The task is to find, among 12 crystals that contain germanium, a crystal whose Debye temperature is 374 K within 20 K. I run SevenNet-l3i5 in SevenNet for one candidate after another. The mean atomic mass of each candidate is already known and listed below.

| candidate | structure | mean atomic mass (u) |
|---|---|---|
| PdPtGe2 | Pmn2_1 | 111.7 |
| GeSb2Te2Se2 | R-3m | 104.2 |
| In2CdGeO6 | R3 | 51.1 |
| Ni2SiGe | Pmn2_1 | 54.5 |
| CsRbGeF6 | P3m1 | 45.0 |
| Si2Ge2PbC | Imm2 | 70.1 |
| ZrGeO4 | Pmn2_1 | 38.0 |
| Ge3Sn3N8 | R-3m | 49.0 |
| W3Ge2SnO15 | Cm | 50.3 |
| HfSiGeSnO8 | Imm2 | 43.8 |
| GeSn | zinc blende | 95.7 |
| Mg3Si2GeP6 | C2 | 32.3 |

In earlier results for crystals that contain germanium, the mean atomic mass and the Debye temperature mostly move in opposite directions: a higher mean atomic mass usually means a lower Debye temperature. I let this guide the search. My first calculation is for Si2Ge2PbC, which gives 240 K. Since the value is too low, I move to Ge3Sn3N8, whose mean atomic mass is lower at 49.0 u. The result is 563 K. A straight line through the last two results puts the target at a mean atomic mass of about 61.3 u. Of the candidates left, Ni2SiGe comes nearest (54.5 u), and it gives 365 K. This is the crystal I was looking for, so the search ends after three runs.